Ti3TaSi4 (Pmmm): mean nearest-neighbour distance controlled by strain along [100] under uniaxial stress

Which strain along [100] under uniaxial stress gives Ti3TaSi4 (Pmmm) a mean nearest-neighbour distance of 2.5789 Å, to within 0.0007 Å? PBEsol runs in Quantum ESPRESSO settle this. Runs are possible only at the following settings: -1.6, -0.8, 0, +0.8 and +1.6 %.

A first run at 0 % yields 2.5849 Å. −0.8 % is chosen next, because the value is too high and stretching a crystal usually moves its atoms apart. It gives 2.5811 Å. A linear estimate from the last two runs gives about −1.26 %. The next run uses the nearest setting, −1.6 %, and gives 2.5775 Å. Result: no setting qualifies. The neighbours −1.6 % and −0.8 % bracket 2.5789 Å without reaching the tolerance. −1.6 % is nearer, with 2.5775 Å. On a straight line between them, 2.5789 Å is reached at about −1.29 %.